From a set of 14 crystals of space group P3m1, a crystal with a Debye temperature of 614 K, within 10 K, is to be found. For this, LDA calculations in SIESTA 5.4.2 are carried out on one candidate after another.

The mean atomic mass is already known for each candidate and is listed in the following table.

```
candidate	mean atomic mass (u)
CdGeSe	88.0
Zn2TeS	72.6
ZnCd2Se3	87.9
GaInSb2	107.0
CdHgSeS	106.0
MgCdHgSe3	95.7
Ga2InSb3	103.3
Zn3TeS2	64.6
Si5Sn	43.2
Al2PN	24.7
MgHgS2	72.3
MgZnO2	30.4
LiInS2	46.5
GaInAs2	83.6
```

Earlier results for crystals of space group P3m1 show that those with a higher mean atomic mass mostly have a lower Debye temperature. This guides the choice of candidates. The search starts with Si5Sn, for which the calculation gives 443 K. Because the result lies below the target, the choice falls on a crystal with a lower mean atomic mass, namely Al2PN (24.7 u). The calculated value is 616 K. This crystal is therefore the one sought, and the search ends here.